Setting the density of Zr3HfN4 (P-3m1) by means of the pressure

The question here is at which pressure the density of Zr3HfN4 (P-3m1) reaches 9.34 g/cm³, within 0.02 g/cm³. I answered it with PBEsol calculations in SIESTA. I could run the calculations only at the following settings: 0, 4, 8 and 12 GPa.

I began at 0 GPa, which gave 8.97 g/cm³.

The last result was too low, and because pressure raises the density, the following run used 4 GPa. It returned 9.10 g/cm³.

From a straight line through the previous two runs, I estimated about 11.4 GPa. The nearest setting available was 12 GPa, where the value came out as 9.35 g/cm³.

This is within the tolerance, so the search ended there after three runs.